The aim was to find the biaxial strain in the (11-20) plane for which Cs4ZrSnI12 (R-3m) has a density of 4.187 g/cm³, to a tolerance of 0.007 g/cm³. Calculations were carried out with PBE in VASP 6.6.1. Runs are available at 0, +0.75, +1.5 and +2.25 % and at no other settings.

The first calculation, at 0 %, gave 4.318 g/cm³. The next setting, +1.5 %, was selected on physical grounds: the value so far was too high, and stretching a crystal usually lowers its density. This run gave 4.230 g/cm³. A linear estimate based on the last two runs places the target near +2.23 %. We therefore calculated at +2.25 %, the closest available setting, and obtained 4.184 g/cm³. The result is within the tolerance, and no further runs were needed. In total the search took three runs.

A complete record of these runs, given in the order in which they were performed, appears in the table below.

\begin{tabular}{lr}
\hline
strain (\%) & density (g/cm³) \\
\hline
0 & 4.318 \\
1.5 & 4.230 \\
2.25 & 4.184 \\
\hline
\end{tabular}